The search runs over 11 crystals of space group F-43m that contain germanium. The target density is 8.45 g/cm³, within 0.20 g/cm³. One candidate at a time gets a MACE-MPA-0 calculation in MACE 0.3.16. Before any run, we have the mean atomic mass of each candidate. It is listed below.

```
candidate   mean atomic mass (u)
Fe2CoGe                       61
Mg4SiGeO8                     23
GeSnPb8C6                    120
MnCoPtGe                      95
MnNiRuGe                      72
ZnCoRuGe                      75
Ni4SiGeO8                     33
CdFe4GeO8                     38
TiGeO4                        31
SrCaScGeO6                    34
BeCoNiGe                      50
```

Among crystals of space group F-43m that contain germanium, earlier results link the two properties. A higher mean atomic mass mostly comes with a higher density. That guides the next choice.

The search begins with MnNiRuGe. Its density is 9.09 g/cm³.

Too high. We move to Fe2CoGe, whose mean atomic mass is lower at 61 u. That gives 8.53 g/cm³.

That result falls inside the tolerance. The search ends here with this crystal, after two runs.